The volume per atom of ZrRuSi (P-62m) should reach 15.6 Å³, within 0.1 Å³. The pressure needed for this is found from PBEsol calculations in Quantum ESPRESSO 7.5. Calculations are available only at the following settings: 0, 3, 6 and 12 GPa.

The run at 12 GPa comes first and gives 14.8 Å³. The value so far is too low. Since pressure lowers the volume per atom, the next run uses 6 GPa, which gives 15.1 Å³. The direction was right and the distance too short. At 3 GPa, the value is 15.3 Å³. Drawing a straight line through the last two results puts the target near -1.5 GPa. At 0 GPa, the nearest setting, the value is 15.6 Å³. The target of 15.6 Å³ is thus met within the tolerance, and the search stops here.